Finding the biaxial strain in the (0001) plane that gives TiGeC2 (P6_3mc) a chosen density

Which biaxial strain in the (0001) plane gives TiGeC2 (P6_3mc) a density of 4.82 g/cm³? The tolerance is 0.01 g/cm³. Runs with LDA in Quantum ESPRESSO 7.5 settle this. The permitted settings are -0.8, 0, +0.8 and +1.6 %. Runs at other settings are not possible.

The search starts at 0 %. The value there is 4.93 g/cm³. The result up to now is too high. The relevant fact is that stretching a crystal usually lowers its density. This points toward +1.6 %. At +1.6 % the value is 4.82 g/cm³. The tolerance is met. The search is complete after two runs.